**KSrCO3F (P-6m2): minimum optical phonon frequency as a function of strain along [0001] under uniaxial stress**

The question addressed was at what strain along [0001] under uniaxial stress the minimum optical phonon frequency of KSrCO3F (P-6m2) would be 66 cm⁻¹, with a tolerance of 1 cm⁻¹. It was answered by a series of PBEsol calculations in VASP. The calculations were restricted to -0.75, 0, +0.75 and +1.5 %, and no other settings were available.

The search began at 0 %, where the result was 60 cm⁻¹. Being too low, the result called for a second run, since one run alone did not indicate the direction. At -0.75 %, the value was 52 cm⁻¹. A linear estimate put the target at approximately +0.56 %. The closest setting that could be used was +0.75 %, where the result was 65 cm⁻¹. This value satisfied the tolerance set for the target, and the search finished after three runs in total.

The runs were made in the order shown in the table below.

```json
[
  {"strain (%)": 0, "min. optical phonon at Γ (cm⁻¹)": 60},
  {"strain (%)": -0.75, "min. optical phonon at Γ (cm⁻¹)": 52},
  {"strain (%)": 0.75, "min. optical phonon at Γ (cm⁻¹)": 65}
]
```